Using GLLB-SC in GPAW 26.7.0, we calculate the band gap of Mg3AsP (Cmme) at several values of the biaxial strain in the (100) plane until it reaches 1.679 eV, within 0.020 eV. The calculations use crystal structures that had already been relaxed with another method, PBE. Calculations are available only at -3, -2, -1 and 0 %, so the answer has to be chosen from among these settings.

Starting at 0 %, the result is 1.581 eV.

We started at one end of the available settings, and the value there is too low. Only the settings on the opposite side can help, so the next run uses -1 % and yields 1.692 eV.

Since this lies within the tolerance of the target value, we stop here, having made two runs in total.

By interpolation between the runs, the exact target of 1.679 eV corresponds to about -0.88 %.